### Tuning the transverse strain of PdRuSiGe (P2_1) by strain along [100] under uniaxial stress

Target: transverse strain of PdRuSiGe (P2_1) equal to 0.230 % ± 0.070 %, varying the strain along [100] under uniaxial stress. Method: SevenNet-l3i5, run in SevenNet 0.13.0. Calculations are available only at the following settings: -1.5, -0.75, +0.75 and +1.5 %.

The search begins at +1.5 %, where the value obtained is -0.859 %. The current result is too low, and a crystal that is stretched in one direction usually shrinks across it. The search therefore moves to -0.75 %. Result: 0.214 %. The result lies within the tolerance, so the search ends here.